So for Si5GeN8 (I-4), we're looking for the pressure where the band gap comes out at 6.12 eV, within 0.01 eV. The runs are PBE0@PBE, done in GPAW. Before these runs, the structures had already been relaxed, using PBEsol. Runs are possible at 0, 4, 8 and 12 GPa. That's the full list.

At 0 GPa, the result is 5.88 eV. That's our starting point. Too low at the extreme setting. So we can drop that end and look only the other way. 4 GPa is next. The result is 5.97 eV. Draw a straight line through the last two runs. It hits the target at about 10.7 GPa. The nearest setting we can use is 12 GPa. There we get 6.12 eV. Close enough to 6.12 eV. We can stop.